**Search among crystals with the spinel structure that contain oxygen for a target net spin moment per atom**

Task: find which of 8 crystals with the spinel structure that contain oxygen has a net spin moment per atom of 0.13 μB, within 0.03 μB. The net spin moment per atom is calculated for one candidate at a time with PBE in the unnamed plane-wave code.

Earlier calculations give the following values of volume per atom for the candidates.

```
candidate  volume per atom (Å³)
Cu2SnO4                   11.76
MnRh2O4                   11.59
Cr2GeO4                   11.68
In2CuO4                   13.20
Co2SiO4                    9.70
MnIn2O4                   13.56
Mn2GeO4                   11.48
AlNi2O4                    9.73
```

The choice of candidates follows a trend seen earlier for crystals with the spinel structure that contain oxygen. Where the volume per atom is larger, the net spin moment per atom is mostly smaller.

MnIn2O4 is calculated first and gives 0.00 μB. Since the result is below target, In2CuO4 is chosen for its smaller volume per atom of 13.20 Å³. It gives 0.14 μB. The search ends here with this crystal. Total: two runs.